Finding the pressure that gives Al3Ga3Bi2Sb3As (Cm) a chosen density

We want the pressure at which Al3Ga3Bi2Sb3As (Cm) has a density of 5.88 g/cm³. A deviation of up to 0.03 g/cm³ is acceptable. The calculations use PBE in VASP. Runs are available only at 0, 1.5, 3, 4.5 and 6 GPa.

The search starts at 0 GPa, which gives 5.31 g/cm³. At this point the value is too low. A known fact helps here: pressure raises the density. It points the search toward 3 GPa. The value for 3 GPa is 5.64 g/cm³. By a linear estimate, the target lies at about 5.2 GPa. The nearest setting available is 4.5 GPa, which yields 5.77 g/cm³. A straight line through the last two runs reaches the target at about 5.8 GPa. The nearest available setting is 6 GPa. It gives 5.90 g/cm³. That result is close enough to the target of 5.88 g/cm³. The search stops here.